We search for the pressure that brings the lattice parameter a of Co3NiSi4 (R3) to 6.165 Å within 0.005 Å, using SevenNet-l3i5 in SevenNet. Runs are available at 0, 4, 8 and 12 GPa and at no other setting.

A first calculation at 0 GPa gives 6.270 Å. It is known that pressure usually shortens the lattice parameters. As the present result is too high, the search continues with 8 GPa and finds 6.196 Å.

A straight line through the last two runs reaches the target at about 11.4 GPa. The nearest available setting, 12 GPa, gives 6.163 Å. This is within the tolerance, so the search ends.